### Finding the biaxial strain in the (0001) plane at which Ta2Nb3N5 (P-6m2) reaches a target mean nearest-neighbour distance

At which biaxial strain in the (0001) plane does the mean nearest-neighbour distance of Ta2Nb3N5 (P-6m2) reach 2.215 Å, within 0.001 Å? We answer this with PET-OMat-S calculations in UPET. Only a fixed set of settings can be used. These are -2.25, -1.5, -0.75 and 0 %.

We start at −1.5 %. The result is 2.222 Å. From physics we know that stretching a crystal usually moves its atoms apart. The current value is too high, so we move to −2.25 %. The result is 2.215 Å. It is within the tolerance. So two runs were enough to reach the target.